**Tuning the net spin moment per atom of GdPtBi (half-Heusler) through the share of Gd replaced by La**

For GdPtBi (half-Heusler), the share of Gd replaced by La is varied until the net spin moment per atom reaches 1.18 μB within 0.09 μB. Each run is a PW91+U calculation in VASP 6.6.1. These calculations start from structures that had already been relaxed with PBE. No values are stored for settings other than 0, 25, 50 and 75 %.

First, at 75 %: 0.59 μB.

A first run at the edge of the range gave a value that was too low. Because settings remain on one side only, 50 % is tried next. It gives 1.17 μB. That result is close enough to 1.18 μB, and the search stops after two runs.